Of 10 crystals that contain antimony, one was sought with a minimum optical phonon frequency of 50 cm⁻¹, within 3 cm⁻¹. The minimum optical phonon frequency was calculated candidate by candidate, using PET-OMat-S in UPET. Known from previous calculations, the bulk modulus of the candidates was as follows.

| candidate | structure | bulk modulus (GPa) |
|---|---|---|
| TaNbSb2 | Cm | 131 |
| AlIn2Sb2P | P3m1 | 45 |
| AlGaIn3Sb5 | R3m | 39 |
| ZnNiSb2 | P-3m1 | 72 |
| Sr2SbCl | P3m1 | 23 |
| AlGa5Sb4As2 | Cm | 48 |
| Al2In3Sb2As3 | R3m | 47 |
| Al3Sb2As | I-4m2 | 54 |
| AlNi2Sb | Pmm2 | 118 |
| Ga2InSbAs2 | Imm2 | 49 |

Among crystals that contain antimony, a higher bulk modulus had mostly gone with a higher minimum optical phonon frequency in earlier results. The search was steered by this. First candidate: Al3Sb2As. Its minimum optical phonon frequency came out as 64 cm⁻¹. The last result was above the target. Next was AlGaIn3Sb5, chosen for its lower bulk modulus of 39 GPa, and it gave 22 cm⁻¹. A linear estimate gave a bulk modulus of about 49 GPa for the target. Among the remaining crystals, Ga2InSbAs2 (49 GPa) came nearest. It gave 50 cm⁻¹. That matched the target of 50 cm⁻¹ within the tolerance, and the search among crystals stopped here.